### How the share of Zr replaced by Ti changes the mean nearest-neighbour distance of ZrO2 (P4_2/nmc)

In this example we search for a value of the share of Zr replaced by Ti. At that value, the mean nearest-neighbour distance of ZrO2 (P4_2/nmc) should be 2.071 Å, give or take 0.009 Å. We use PBE in GPAW for every run. Keep in mind that only a few settings are available. They are 0, 25, 50, 75 and 100 %.

Let us start with 75 %. The result is 1.907 Å.

This value is too low. One run does not tell us which way to go. So we make a second run at 50 %, which gives 1.908 Å.

The result got closer to the target. It still has not reached it. We go on to 25 % and get 1.987 Å.

The last step went the right way. It did not go far enough. So we continue to 0 %, which gives 2.071 Å.

This is within the tolerance. So the search stops here.

Here are all the runs from this text, one per row, in the order they were made.

```json
[
  {"share replaced (%)": 75, "mean nearest-neighbour distance (Å)": 1.907},
  {"share replaced (%)": 50, "mean nearest-neighbour distance (Å)": 1.908},
  {"share replaced (%)": 25, "mean nearest-neighbour distance (Å)": 1.987},
  {"share replaced (%)": 0, "mean nearest-neighbour distance (Å)": 2.071}
]
```